Which biaxial strain in the (110) plane brings Co2SiO4 (spinel) to the wanted density?

This report tracks a search: we vary the biaxial strain in the (110) plane for Co2SiO4 (spinel) until its density reaches 5.19 g/cm³ within 0.01 g/cm³, calculating with PBEsol in Quantum ESPRESSO. At present the workflow accepts just the settings 0, +0.8, +1.6 and +2.4 %.

We start at 0 % and get 5.32 g/cm³. The result so far is too high. Since stretching a crystal usually lowers its density, the search moves to +0.8 %, which gives 5.28 g/cm³. By a linear estimate, the target lies at about +2.60 %. The run at +2.4 %, the nearest available setting, gives 5.19 g/cm³. This falls within the tolerance, which completes the search in three runs.